The question here is at which thickness of a film with (001) faces the density of states near the Fermi level of BeAu (P2_13) reaches 0.311 states/eV per atom, within 0.008 states/eV per atom. We answer it with calculations using LDA in Quantum ESPRESSO 7.5. The atomic positions and cell shapes were taken from a prior relaxation with PBEsol. Results can be looked up for the settings 4.7, 7, 9.3 and 11.6 Å, but not for any intermediate setting.

A first calculation at 9.3 Å yields 0.263 states/eV per atom.

The result is below the target. A single run does not tell us the direction, so a second one follows at 4.7 Å, giving 0.381 states/eV per atom.

With the target somewhere between the results at 4.7 Å and 9.3 Å, the next run goes to 7 Å and gives 0.311 states/eV per atom.

The result lies within the tolerance, and no further runs are needed.